Calculations with RPBE, carried out in SIESTA, were used to determine the strain along [010] under uniaxial stress at which the volume per atom of HfTi3N2 (Amm2) equals 13.481 Å³ within 0.006 Å³. Calculations are available only at the following settings: -0.5, 0, +0.5 and +1 %.

At 0 %, the initial calculation yields 13.517 Å³. As stretching a crystal usually gives it more volume, and the value obtained so far was too high, the search continued with -0.5 %. The result was 13.478 Å³. As the result falls within the tolerance, the search is complete. Between the calculated points, the value of 13.481 Å³ itself corresponds to approximately -0.462 %.